The question is which strain along [11-20] under uniaxial stress gives GaInSbAs (R3m) a volume per atom of 28.36 Å³, within 0.01 Å³. It was answered by calculations with PBEsol in the unnamed code. Calculations are available only at the following settings: -0.75, 0, +0.75 and +1.5 %.

At −0.75 %, the starting point, the result is 28.27 Å³.

The value so far is too low. Since stretching a crystal usually gives it more volume, the next setting to try is +0.75 %, which gives 28.46 Å³.

A straight line through the last two runs reaches the target at about −0.04 %. The nearest available setting is 0 %, which gives 28.36 Å³.

This is within the tolerance of the target, so the search stops here after three runs.